Looking through crystals that contain indium for a wanted longitudinal speed of sound

Which of 13 crystals that contain indium has a longitudinal speed of sound of 3.8 km/s, within 0.1 km/s? The longitudinal speed of sound is calculated with PET-OMAD-S+D3(BJ) in UPET 0.3.1, one candidate at a time. Previously calculated mean nearest-neighbour distance per candidate:

\begin{tabular}{lrr}
\hline
candidate & structure & mean nearest-neighbour distance (Å) \\
\hline
Al4In3As4P3 & R3m & 2.46 \\
YGaIn4N6 & P-3m1 & 2.28 \\
AlIn2Sb3 & C222\_1 & 2.69 \\
GaInSb2 & P-4m2 & 2.67 \\
AlGaInSbAs2 & C2 & 2.51 \\
GaInBN3 & Cm & 1.73 \\
In3AsP2 & Imm2 & 2.53 \\
In2AsP & P3m1 & 2.55 \\
Sc2Al3InN6 & P-3m1 & 2.10 \\
Ga5In3N8 & P3m1 & 1.98 \\
AlGaInN3 & P2\_1 & 1.93 \\
Al5In3As4P4 & P1 & 2.41 \\
YAl2In2N5 & Cm & 1.97 \\
\hline
\end{tabular}

Within crystals that contain indium, earlier results suggest that a larger mean nearest-neighbour distance mostly means a lower longitudinal speed of sound. Candidates picked with that in mind. Started with YGaIn4N6. Its longitudinal speed of sound comes out at 6.1 km/s. Result above target. Next candidate AlIn2Sb3, whose mean nearest-neighbour distance of 2.69 Å is larger. It gives 3.8 km/s. This is the crystal sought (target 3.8 km/s). Search stopped after two runs.